The question was at which pressure the density of GeO2 (rutile) comes to 6.474 g/cm³, within 0.020 g/cm³. We answered it with LDA calculations in SIESTA. The accessible settings are restricted to 0, 4, 8, 12 and 16 GPa.

We started at 4 GPa and obtained 6.277 g/cm³. So far the result is too low. It is known that pressure raises the density. The search therefore moves to 8 GPa. There the value is 6.376 g/cm³. From the last two runs, a linear estimate puts the target at about 12.0 GPa. The run at the nearest setting, 12 GPa, yielded 6.469 g/cm³. This lies within the tolerance of the target value. No further runs are needed.